The task: find, among 10 crystals of space group R-3m, a crystal whose shear modulus is 112.67 GPa within 1.00 GPa. We run PBE in VASP, one candidate at a time. For each candidate, the volume per atom is already known from earlier calculations, as listed here.

| candidate | volume per atom (Å³) |
|---|---|
| CdPb3S4 | 25.401 |
| BaPbF4 | 19.278 |
| Hf2CO | 12.300 |
| NaAsF4 | 13.162 |
| SrPbF4 | 17.385 |
| Pb2TeS | 31.009 |
| CsRbH2 | 30.425 |
| LiAlTe2 | 24.700 |
| LiPO2 | 9.877 |
| CaPbF4 | 15.973 |

Among crystals of space group R-3m, a larger volume per atom has mostly gone with a lower shear modulus in earlier results. That guides which candidate we try.

1. For CdPb3S4, the first candidate, the shear modulus is 22.17 GPa.
2. That is too low, so the next pick has a smaller volume per atom: Hf2CO, at 12.300 Å³. It gives 113.06 GPa.

That matches the target 112.67 GPa within the tolerance, so this is the crystal we wanted.